# Which of the nickel-doped crystals that contain oxygen meets the maximum gap near the Fermi level requirement

Among 16 nickel-doped crystals that contain oxygen, the task is to find one with a maximum gap near the Fermi level of 1.64 eV, within 0.10 eV. The maximum gap near the Fermi level is calculated with r2SCAN in the unnamed plane-wave code, one candidate at a time. From earlier calculations, the change in volume per atom is already known for each candidate. The values are as follows.

| candidate | crystal structure | defect | change in volume (%) |
|---|---|---|---|
| Li2O | Pnma | Ni-doped, cell of 48 atoms | 1.225 |
| LiSiBO4 | I-4 | Ni-doped, cell of 35 atoms | 4.891 |
| LiTaO3 | R3c | Ni-doped, cell of 40 atoms | -2.204 |
| ZnAl2O4 | spinel | Ni-doped, cell of 56 atoms | 0.232 |
| ZnAlInO4 | Imma | Ni-doped, cell of 28 atoms | -3.590 |
| GeO2 | Pbcn | Ni-doped, cell of 24 atoms | -0.676 |
| BaTiO3 | Amm2 | Ni-doped, cell of 40 atoms | -1.401 |
| GaInO3 | P6_3/mmc | Ni-doped, cell of 40 atoms | -0.369 |
| BaSrTi2O6 | R3m | Ni-doped, cell of 40 atoms | -1.625 |
| BaCu2O2 | I4_1/amd | Ni-doped, cell of 30 atoms | -0.124 |
| CrFeO3 | R-3 | Ni-doped, cell of 40 atoms | -0.592 |
| MgO | rock salt | Ni-doped, cell of 54 atoms | -0.135 |
| Li6BrClO2 | P4/mmm | Ni-doped, cell of 30 atoms | 0.495 |
| Al2O3 | R-3c | Ni-doped, cell of 70 atoms | 0.446 |
| SrHfTiPbO6 | Pmm2 | Ni-doped, cell of 40 atoms | -3.831 |
| Mg2ZnCd3O6 | Cm | Ni-doped, cell of 24 atoms | -3.129 |

Since earlier results for nickel-doped crystals that contain oxygen mostly pair a larger change in volume per atom with a larger maximum gap near the Fermi level, the change in volume per atom of each candidate serves as a guide to its maximum gap near the Fermi level. Starting with Ni-doped CrFeO3, the calculated maximum gap near the Fermi level is 0.84 eV. The result is below the target. We therefore move to a crystal with a larger change in volume per atom, namely Ni-doped Li6BrClO2 (0.495 %), which gives 1.24 eV. From the last two results, a straight line reaches the target at a change in volume per atom of roughly 1.582 %. The remaining candidate closest to this is Ni-doped Li2O, at 1.225 %, and it gives 1.67 eV. The result lies within the tolerance, which makes this the crystal the search set out to find.